## Shear modulus across crystals of space group P-3m1: finding a match to the target

The aim is to find, among 11 crystals of space group P-3m1, a crystal whose shear modulus is 85 GPa to within 3 GPa. Each candidate is calculated in turn with MACE-MPA-0 using MACE. The table below lists the mean nearest-neighbour distance for each candidate, taken from earlier calculations.

| candidate | mean nearest-neighbour distance (Å) |
|---|---|
| Ti4CN3 | 2.121 |
| Y3Sb2S | 2.968 |
| ScFeAu2O4 | 2.080 |
| BaNa2S2 | 2.915 |
| Y2SeO2 | 2.433 |
| Ti2MnFe9N3 | 2.041 |
| MnFe2 | 2.441 |
| Sc2GaInO6 | 2.081 |
| Ni2SnBi | 2.624 |
| Zr4SeC2S | 2.439 |
| CrPtSb2 | 2.773 |

In earlier results for crystals of space group P-3m1, those with a larger mean nearest-neighbour distance have mostly had a lower shear modulus, and this guides the choice here. First up is Zr4SeC2S, with a result of 99 GPa. Being too high, this calls for a candidate with a mean nearest-neighbour distance that is larger. Ni2SnBi, at 2.624 Å, gives 43 GPa. Following a linear estimate based on the last two results, a mean nearest-neighbour distance near 2.485 Å should hit the target. Among the candidates left, MnFe2 (2.441 Å) is nearest and gives 83 GPa. Since this meets the target value 85 GPa, the search is finished.